Adjustment of thickness of a film with (101) faces to set the density of states near the Fermi level of Ta2Co (I4/mcm)

Target: density of states near the Fermi level of Ta2Co (I4/mcm) equal to 1.27 states/eV per atom ± 0.01 states/eV per atom, varying the thickness of a film with (101) faces. Method: revPBE, run in SIESTA 5.4.2. Structures: relaxed with PBE prior to these calculations. The set of permitted settings is restricted to 3.9, 5.8, 7.7 and 9.7 Å.

Run 1: at 5.8 Å, result 1.25 states/eV per atom. This is too low. A single run does not show the direction of change, so a second run is made at 7.7 Å, giving 1.12 states/eV per atom. Because the last step increased the distance to the target, the next run is made on the other side, at 3.9 Å. It yields 1.27 states/eV per atom. The result lies within the tolerance, so the search ends here.